The aim is to find the biaxial strain in the (001) plane at which ZrHf2TiO8 (Pmm2) has a density of 4.204 g/cm³, to within 0.005 g/cm³. I use MACE-MPA-0 in MACE. I can run calculations only at the following settings: -2, -1, 0, +1 and +2 %.

My first run is at 0 %. It gives 4.245 g/cm³. So far the result is too high. Because stretching a crystal usually lowers its density, the next run used +2 %. It gives 4.202 g/cm³. It matches the target of 4.204 g/cm³ within the tolerance. Search complete.